**Search among films that contain cadmium by ionisation energy**

Calculations with HSE06 in VASP, done for one candidate at a time, are used to find which of 11 films that contain cadmium has an ionisation energy of 6.71 eV, within 0.05 eV. The crystal structures were relaxed with PBEsol before these calculations.

The table below lists the band gap of each candidate, taken from earlier calculations.

```
candidate	crystal structure	film	band gap (eV)
Mg2ZnCdO4(11-20)	P3m1	6.6 Å	3.20
ZnCdTe2(110)	I-42d	8.9 Å	2.48
ZnBe3Cd2Te3Se3(10-10)	P31m	18.3 Å	2.53
MgCdSe2(11-20)	R3m	6.4 Å	2.95
Cd2AsCl(11-20)	R3m	8.8 Å	1.57
ZnCd3Se2S2(010)	Cm	10.3 Å	2.73
CdSiCS(11-20)	P3m1	10.0 Å	1.67
Cd3Se2S(10-10)	–	11 Å, S at the surface	2.24
CdZnS2(11-20)	R3m	7.9 Å	3.14
Zn3Cd2Se2S3(11-20)	R3m	8.0 Å	3.08
CdPbS2(100)	Pmn2_1	5.8 Å	1.40
```

Earlier results for films that contain cadmium show that those with a larger band gap mostly also have a higher ionisation energy. This guides the choice of candidates.

First comes CdPbS2(100), whose ionisation energy comes out as 5.38 eV.

Too low. Moving to a larger band gap, the next choice is MgCdSe2(11-20) (2.95 eV), which yields 6.42 eV.

For Mg2ZnCdO4(11-20), chosen for its larger band gap of 3.20 eV after a result that was too low, the calculation gives 6.72 eV.

With this crystal found, the search is complete after three runs.